This search looked for the strain along [0001] under uniaxial stress at which ZrTiGe2O6 (R3m) had a transverse strain of -0.427 %, within 0.050 %. All runs used optB88-vdW in CP2K 2026.2. Runs could be carried out only at -2.4, -1.2, +1.2 and +2.4 %.

At -1.2 %, the first calculation gave 0.235 %.

So far the value had been too high. It is established that a crystal that is stretched in one direction usually shrinks across it, so +1.2 % was chosen for the next run, and it gave -0.225 %.

A linear estimate from the last two runs put the target at about +2.3 %, so we ran at +2.4 %, the closest setting available. It gave -0.439 %.

The value fell within the tolerance around the target of -0.427 %, which ended the search.